Question: which of 15 point defects in crystals that contain antimony reaches a change in volume per atom of −1.7 %, within 0.1 %? I answer it one calculation at a time, with MACE-MPA-0 in MACE.

Earlier calculations give the distance to the site's neighbours of each candidate:

| candidate | crystal structure | defect | mean distance to neighbours (Å) |
|---|---|---|---|
| YSb | rock salt | 6.25% Sn | 3.11 |
| OsSb2 | Pnnm | Te-doped, cell of 24 atoms | 2.91 |
| HfTiSbP | P6_3mc | Cl-doped, cell of 32 atoms | 2.64 |
| Sb | R-3m | 6.25% Ge | 2.80 |
| Hf2CuSb3 | P-4m2 | Mg-doped, cell of 24 atoms | 2.94 |
| AlIn2Sb3 | I-4m2 | Pb-doped, cell of 30 atoms | 3.00 |
| Ga2SbAs | R3m | P-doped, cell of 28 atoms | 2.44 |
| Al8Sb3As2P3 | P3m1 | Se-doped, cell of 48 atoms | 2.58 |
| In3TlBi3Sb | Amm2 | 8.33% Zn | 2.96 |
| In2SbAs | R3m | Te-doped, cell of 28 atoms | 2.93 |
| K2Mg2SbAs | C2/c | S-doped, cell of 24 atoms | 2.69 |
| La2Sb | I4/mmm | Pb-doped, cell of 30 atoms | 3.43 |
| Al3Ga3SbAs5 | P3m1 | Zn-doped, cell of 48 atoms | 2.50 |
| Ga4GeSb2Se | I-42m | S-doped, cell of 40 atoms | 2.51 |
| Al2SbP | R3m | Si-doped, cell of 28 atoms | 2.42 |

Among point defects in crystals that contain antimony, a larger distance to the site's neighbours has mostly gone with a larger change in volume per atom in earlier results. This guides my choice.

First candidate: S-doped Ga4GeSb2Se. Result: −1.5 %.

Too high. Moving to a smaller distance to the site's neighbours, the next choice is P-doped Ga2SbAs (2.44 Å), which yields −1.0 %.

The result for P-doped Ga2SbAs moved away from the target, against the rule of thumb. So the distance to the site's neighbours is not all that counts. I continue. To bring the value down, you take Si-doped Al2SbP, with a smaller distance to the site's neighbours (2.42 Å), and obtain −1.8 %.

That matches −1.7 %, so the search ends here.